The target was an ionisation energy of 4.4 eV, within 0.1 eV, among 14 films that contain silicon. Calculations used r2SCAN in VASP, one candidate at a time. The band gap of each candidate was known from earlier calculations and is listed below.

```
candidate       crystal structure              film  band gap (eV)
Si3N4(0001)                P6_3/m             5.9 Å          2.781
SiSn(010)                    Imm2   3.7 Å, H-capped          1.898
Si2Ge(11-20)                 P3m1   7.8 Å, H-capped          1.456
SiGeSnN4(010)              P2_1/m             7.9 Å          0.458
HfSiC2(11-20)                P3m1            10.1 Å          1.548
HfSiO4(010)                  Cmmm            16.4 Å          2.010
Si3Sn(100)                   P2/m  22.8 Å, H-capped          0.476
Rb2SiI5Br(100)               I4mm             3.9 Å          1.347
ZnSiO3(11-20)                 R3m            11.0 Å          3.332
SiGeSn2(11-20)               P3m1   6.3 Å, H-capped          1.864
SiGe2Sn(110)                I-42d   4.2 Å, H-capped          2.182
ZrSiC2(10-10)              P6_3mc             8.5 Å          0.201
SiGeSn(11-20)                P3m1   8.3 Å, H-capped          1.291
SiGe(0001)                  P-6m2  19.4 Å, H-capped          0.762
```

The search drew on earlier results for films that contain silicon, in which a larger band gap mostly coincided with a higher ionisation energy.

Candidate 1, Si3N4(0001), gave an ionisation energy of 6.4 eV. Since the value exceeded the target, SiGeSn(11-20) was chosen for its smaller band gap of 1.291 eV. Its result was 4.6 eV. The result lay above the target. The next candidate, SiGe(0001), had a smaller band gap (0.762 eV) and gave 4.4 eV. This crystal met the target, so the search stopped here.